A target bulk modulus among crystals of space group P6_3/mmc

To find which of 15 crystals of space group P6_3/mmc reaches a bulk modulus of 345.87 GPa within 10.00 GPa, the candidates are calculated one by one with r2SCAN in VASP. For each candidate, the volume per atom is already known from earlier calculations and is given in the following table.

| candidate | volume per atom (Å³) |
|---|---|
| YN | 17.151 |
| Rh | 13.788 |
| TiAs | 17.300 |
| LuAl3 | 18.443 |
| CsHgSb | 40.835 |
| KTaO2 | 12.597 |
| WN2 | 9.508 |
| Al | 15.910 |
| Ag | 17.341 |
| GaN | 11.233 |
| TaC | 13.097 |
| MoN2 | 9.468 |
| YScO3 | 13.575 |
| BaAgAs | 27.811 |
| La | 37.428 |

Among crystals of space group P6_3/mmc, a larger volume per atom has mostly gone with a lower bulk modulus in earlier results, and the choice of candidates follows this.

1. A first calculation for TaC yields 268.41 GPa.
2. To bring the value up, the next candidate is MoN2, whose volume per atom is smaller at 9.468 Å³. The result is 350.49 GPa.

Since the result is close enough to the target of 345.87 GPa, this is the crystal sought, found after two runs.